Which of 11 crystals of space group C2/c has a formation energy of −3.4209 eV/atom, within 0.1000 eV/atom? The formation energy is calculated for one candidate at a time with r2SCAN in the unnamed plane-wave code. The table below lists the mean nearest-neighbour distance for each candidate. These values come from earlier calculations.

```
candidate  mean nearest-neighbour distance (Å)
Mn5Ge2                                  2.5742
YScGaN3                                 2.1752
YScSi2O7                                1.7217
FeSO4F                                  1.6075
Nb2S5                                   2.2780
Ta2S5                                   2.2996
Ca2In2O5                                2.1478
BaTiS4                                  2.3296
YNbO4                                   1.9518
Sc3InN4                                 2.2253
V2S5                                    2.1421
```

To decide which candidate to try, we use what is known about crystals of space group C2/c. Earlier results show that those with a larger mean nearest-neighbour distance mostly have a higher formation energy.

The first calculation is for Ca2In2O5 and gives −2.2997 eV/atom. To lower the result, we choose a smaller mean nearest-neighbour distance. The candidate YNbO4 (1.9518 Å) gives −3.4703 eV/atom. The value is within the tolerance. This crystal is therefore the one sought, and the search ends after two runs.